## Screening crystals that contain manganese for a wanted maximum atomic spin moment

We have 13 crystals that contain manganese and want the one whose maximum atomic spin moment is 2.9 μB, within 0.1 μB. Each candidate gets its own PBEsol calculation in the unnamed code, one after another.

From earlier calculations we already know the volume per atom of each candidate, which is listed here:

| candidate | structure | volume per atom (Å³) |
|---|---|---|
| Ti3Mn4Mo | Fmmm | 12.706 |
| Mn2CoRhGe2 | P-6m2 | 12.669 |
| MnCo2Sn3 | Imma | 17.033 |
| MnZnSeS | R3m | 17.232 |
| MnFePdSi | F-43m | 12.254 |
| Mn2Fe2Co | C2/m | 10.723 |
| Mn2ZnS3 | C2/m | 15.698 |
| MnNi2Pd | Pmmm | 11.886 |
| MnPtGe | P6_3/mmc | 14.447 |
| MnPt | CsCl type | 14.555 |
| K2MnCoF6 | P4/mmm | 13.740 |
| VMnB | Fmmm | 9.334 |
| Mn2PtRuP2 | Pmn2_1 | 13.070 |

Among earlier results for crystals that contain manganese, those with a larger volume per atom mostly have a larger maximum atomic spin moment, so that is what guides the choice here. The first candidate is MnZnSeS, with a maximum atomic spin moment of 4.0 μB. The value lies above the target. A crystal with a smaller volume per atom should help, so Mn2ZnS3 (15.698 Å³) is next, giving 3.9 μB. The result is too high, so a crystal with a smaller volume per atom comes next: K2MnCoF6, with a volume per atom of 13.740 Å³. It gives 4.0 μB. The rule of thumb let us down with K2MnCoF6, whose result moved away from the target. The volume per atom is only part of the picture, and we continue. We're above the target, so we pick MnNi2Pd, whose volume per atom of 11.886 Å³ is smaller. That gives 3.0 μB. With that result, close to 2.9 μB, this crystal is the one the search was looking for.